Which strain along [0001] under uniaxial stress gives V3Sb2Se3 (P-62m) a density of 6.775 g/cm³, within 0.009 g/cm³? Runs with PBEsol in VASP 6.6.1 settle it. Calculations can be done at -1.2, 0, +1.2 and +2.4 % and at no other setting.

The first run, at 0 %, gives 6.756 g/cm³. So far the result is too low. Because stretching a crystal usually lowers its density, the search moves to −1.2 %, which gives 6.803 g/cm³. Between −1.2 % and 0 % the result crosses 6.775 g/cm³, yet neither setting lands within the tolerance. No setting in between is available. The nearest result is 6.756 g/cm³, from 0 %. Interpolating linearly gives about −0.5 %.